# Search over strain along [001] under uniaxial stress for a chosen minimum direct gap of SiO2 (Pna2_1)

For SiO2 (Pna2_1), the strain along [001] under uniaxial stress that gives a minimum direct gap of 5.586 eV, within 0.008 eV, is sought with PBEsol calculations in VASP. Available settings for runs: 0, +1.2, +2.4 and +3.6 %, and none in between.

The first run, at 0 %, gives 5.687 eV. The first run used the extreme setting and gave a value that is too high, so only settings on one side remain. The next is +2.4 %, which gives 5.587 eV. This is within tolerance of the target, 5.586 eV, and the search ends after two runs.